## Computational search for a given maximum zone-centre phonon frequency without LO shift in crystals of the CsCl type

Among 10 crystals of the CsCl type, one with a maximum zone-centre phonon frequency without LO shift of 214.13 cm⁻¹, within 5.00 cm⁻¹, is sought. The maximum zone-centre phonon frequency without LO shift is calculated for one candidate at a time at the PET-MAD-S 1.6 level with UPET. Below, the candidates are given with the volume per atom known from earlier calculations.

```
candidate,volume per atom (Å³)
NbW,17.03
NbRu,15.89
YCd,26.11
CsCl,35.45
CsI,48.67
AlPt,14.52
YAg,23.97
CaHg,26.58
CsBr,40.43
YRh,19.92
```

Earlier results for crystals of the CsCl type show that a larger volume per atom mostly goes with a lower maximum zone-centre phonon frequency without LO shift, and this trend is used to guide the choice of candidates.

A value of 186.95 cm⁻¹ is obtained for NbW, the first candidate.

A smaller volume per atom is sought next because the value is too low, and AlPt, with a volume per atom of 14.52 Å³, gives 215.69 cm⁻¹.

The target of 214.13 cm⁻¹ is thus met by this crystal, and no further candidates were examined.